Question: which of 14 crystals of space group P3m1 has a band gap of 4.505 eV, within 0.200 eV? The band gap is calculated with BLYP in VASP, one candidate at a time. The structures were relaxed beforehand with PBEsol, a different method. Below, the mean atomic mass of each candidate, known in advance.

| candidate | mean atomic mass (u) |
|---|---|
| AlBN2 | 16.5 |
| Ge3C | 57.5 |
| SiGe3Sn2 | 80.6 |
| TiCrAlC | 34.7 |
| ScGa2InN4 | 44.4 |
| AlGa2AsP2 | 50.5 |
| Si3SnO8 | 27.6 |
| TiSi3O8 | 21.7 |
| Si3CO8 | 18.7 |
| AlGa2SbP2 | 58.4 |
| Si3GeO8 | 23.7 |
| AlAuTe2 | 119.8 |
| ZrSi3O8 | 25.3 |
| AlGa2P2N | 40.4 |

The choice is guided by earlier results for crystals of space group P3m1: a higher mean atomic mass has mostly come with a smaller band gap. First up is Si3SnO8, at 3.165 eV. Since the result falls short of the target, the next candidate is chosen with a lower mean atomic mass. This is AlBN2, with a mean atomic mass of 16.5 u, and its calculation yields 4.510 eV. This crystal fits the target, so the search stops here.